We have 9 films that contain arsenic and want the one whose ionisation energy is 8.0 eV, give or take 0.1 eV. Using r2SCAN+rVV10 in the unnamed code, we compute the ionisation energy candidate by candidate. The crystal structures had been relaxed beforehand, using PBEsol.

Earlier calculations give us the band gap of every candidate, listed below.

| candidate | crystal structure | film | band gap (eV) |
|---|---|---|---|
| Ga5Sb3AsN(100) | – | 8 Å, N at the surface | 1.0 |
| In3AsPN(11-20) | P3m1 | 6.0 Å | 0.7 |
| GaIn3AsN3(11-20) | P3m1 | 3.6 Å | 1.6 |
| AlIn4As2P3(11-20) | R3m | 8.3 Å | 1.5 |
| AlInAsP(11-20) | R3m | 8.1 Å | 1.6 |
| Mg2As2O7(110) | C2/m | 10.2 Å | 4.1 |
| AlGa4SbAs4(010) | Cm | 6.1 Å | 0.3 |
| Ga5Sb3AsP(100) | – | 8 Å, P at the surface | 1.0 |
| Ga5Sb3As2(100) | – | 8 Å, As at the surface | 1.0 |

Earlier results give a guide for films that contain arsenic: when the band gap is larger, the ionisation energy is mostly higher as well.

First up is Ga5Sb3AsP(100), with an ionisation energy of 5.0 eV. That is too low, so next we take a crystal with a larger band gap: Mg2As2O7(110), whose band gap is 4.1 eV. It gives 8.0 eV. This is the crystal we were looking for, found after two runs.